Which pressure gives BN (wurtzite) a change in volume per atom of -1.9 %, within 0.1 %? Runs with PBEsol in VASP settle it. Calculations are limited to the settings 2.5, 5, 7.5 and 10 GPa.

The run at 5 GPa comes first and returns -1.3 %. Too high. With a single point the direction is unknown, so we try 7.5 GPa, which gives -1.9 %. That meets the target -1.9 % within the tolerance. Search complete after two runs.